# Finding the pressure that gives SiGeO4 (Cmmm) a chosen lattice parameter c

Which pressure gives SiGeO4 (Cmmm) a lattice parameter c of 2.7799 Å within 0.0006 Å? Runs with PBEsol in Quantum ESPRESSO answer this. Runs are possible only at 0, 1.5, 3 and 6 GPa.

Starting at 0 GPa, the result is 2.7826 Å. 3 GPa comes next, because the value is too high and pressure usually shortens the lattice parameters. It yields 2.7767 Å. By a straight line through the last two runs, the target lies at about 1.4 GPa. Run at 1.5 GPa, the nearest available: 2.7797 Å. The search is complete after three runs, as this result lies within tolerance.

Below are all runs, in the order they were made.

```
pressure (GPa)	c (Å)
0	2.7826
3	2.7767
1.5	2.7797
```